Screening crystals that contain arsenic for a target band gap

This study searches among 9 crystals that contain arsenic for one with a band gap of 1.08 eV, to within 0.07 eV, calculating candidates one by one with r2SCANh in VASP. The calculations start from structures that had previously been relaxed with r2SCAN. The mean atomic mass of each candidate is known beforehand and appears in the table below.

```
candidate     structure  mean atomic mass (u)
Ga4AsN3           P-43m                  49.5
AlGa4InAs6         P3m1                  72.5
GaIn5As6             Cm                  91.1
Ga3In2As4N          R3m                  75.3
Al3Ga3Sb2As4         Cm                  69.4
AlGa4As4P          Imm2                  63.7
Ta2AsPO10            C2                  44.8
Mg3As2            P-3m1                  44.6
Ga3In2As4P          R3m                  76.9
```

Earlier results for crystals that contain arsenic show that those with a higher mean atomic mass mostly have a smaller band gap. This trend guides the choice of the next candidate.

1. Starting with Ga3In2As4P, we obtain 0.90 eV.
2. As the result falls short of the target, we turn to a crystal with a lower mean atomic mass, namely Ga3In2As4N (75.3 u), which yields 0.28 eV.
3. Against the rule of thumb, Ga3In2As4N gave a value further from the target. The mean atomic mass alone does not decide the outcome, and the search goes on. To raise the value toward the target, we move to a lower mean atomic mass with Al3Ga3Sb2As4, whose mean atomic mass is 69.4 u. Its result is 1.58 eV.
4. Joining the last two results with a straight line points to a mean atomic mass of about 71.7 u. Among those still untried, AlGa4InAs6 (72.5 u) is nearest, and its result is 1.05 eV.

This is the crystal the search was looking for, so no further candidates need to be checked.